## Screening crystals of three elements for a specified Debye temperature

The Debye temperature of 11 crystals of three elements is calculated one candidate at a time, with MACE-MPA-0 in MACE, until one reaches 419.50 K within 10.00 K. Each candidate is listed with its known mean atomic mass:

```
candidate         mean atomic mass (u)
NbWGe4 (P4/mmm)                  94.54
Hf6GaPb (Pm-3)                  168.48
MgTiPd2 (P4/mmm)                 71.25
Eu3CoO4 (Pm-3m)                  72.35
Zn2TeSe (P3m1)                   84.33
LaNbC2 (P4/mmm)                  63.96
LaSc3O6 (R3)                     36.98
TaNb3N4 (Cm)                     64.46
Ba3ZnO (Pm-3m)                   98.67
AgInTe2 (R3m)                   119.47
MnFeCo (Fmm2)                    56.57
```

The choice is guided by earlier results for crystals of three elements: a higher mean atomic mass usually comes with a lower Debye temperature. For Ba3ZnO, the first candidate, the Debye temperature is 180.54 K. The result lies below the target, so MnFeCo is tried next, as its mean atomic mass is lower (56.57 u). It gives 415.63 K. That is close enough to the target, and this crystal is the one looked for.